The task is to find the pressure at which ZrMo2 (cubic Laves) has a volume per atom of 17.100 Å³, within 0.040 Å³. Calculations with LDA in VASP 6.6.1 provide the answer. For this task, you pick your runs from 0, 2.5, 5 and 10 GPa and from nothing else.

At 0 GPa, the first calculation yields 17.515 Å³.

So far the result is too high. We know that pressure lowers the volume per atom. This tells us which side to search, and the next run uses 5 GPa, which gives 17.126 Å³. This lies within the tolerance, so the search stops.